Finding the biaxial strain in the (10-10) plane that gives Ti (hcp) a chosen strain normal to the plane

The task is to find the biaxial strain in the (10-10) plane at which the strain normal to the plane of Ti (hcp) reaches 1.054 %, within 0.200 %. We answer this with EAM calculations in LAMMPS. Calculations are available only at the following settings: -2.4, -1.2, +1.2 and +2.4 %.

The search begins with a run at -2.4 %, which gives 2.332 %. So far the result is too high, and a crystal that is stretched in a plane usually gets thinner across it. The search therefore moves to -1.2 %, on the side that corrects this, and obtains 1.143 %. This meets the target within the tolerance, and the search is complete after two runs.